# Finding the strain along [0001] under uniaxial stress that gives Nb3Co7Mo3 (R3m) a chosen transverse strain

For Nb3Co7Mo3 (R3m), which strain along [0001] under uniaxial stress gives a transverse strain of −0.498 %, within 0.050 %? We answer this with calculations in the unnamed code, using r2SCAN. Calculations can be run only at the following settings: -2, -1, +1 and +2 %.

We begin at −1 %, which gives 0.250 %. The current value is too high. It is known that a crystal that is stretched in one direction usually shrinks across it, so the appropriate next step is +1 %, for which the value is −0.245 %. A linear estimate from the last two runs puts the target at roughly +2.0 %. We therefore run at +2 %, the closest available setting, and obtain −0.478 %. This is within the tolerance of the target, and the search is complete.